### Finding the biaxial strain in the (001) plane that gives WSiGe (Cm) a desired density

At which biaxial strain in the (001) plane does the density of WSiGe (Cm) come to 10.731 g/cm³, within 0.030 g/cm³? We settle this by calculations with PET-OMat-S in UPET. Calculations are available only at the following settings: -1, 0, +1 and +2 %.

The first run, at +2 %, gives 10.511 g/cm³. The value so far is too low. Since stretching a crystal usually lowers its density, the next setting to try is 0 %, which gives 10.831 g/cm³. Following a straight line through the previous two results leads to about +0.6 %, so the next run is at +1 %. It gives 10.670 g/cm³. The search ends without a match. The target of 10.731 g/cm³ lies between the results for 0 % and +1 %, two neighbouring settings, yet neither is close enough. Of the two, +1 % comes nearest, with 10.670 g/cm³. Interpolating linearly between them places the target at roughly +0.6 %.